We require the strain along [010] under uniaxial stress that brings the transverse strain of SnSeS (Cc) to 0.15 % (tolerance 0.03 %). Runs were made with VASP 6.6.1 at the r2SCAN level. The settings that can be calculated are -1.6, -0.8, +0.8 and +1.6 %. Values in between cannot be run.

At -1.6 % the result is 0.33 %.

The result stands too high, and a crystal that is stretched in one direction usually shrinks across it. On that basis -0.8 % is chosen next and gives 0.16 %. The result is within tolerance of the target of 0.15 %, and the search closes here.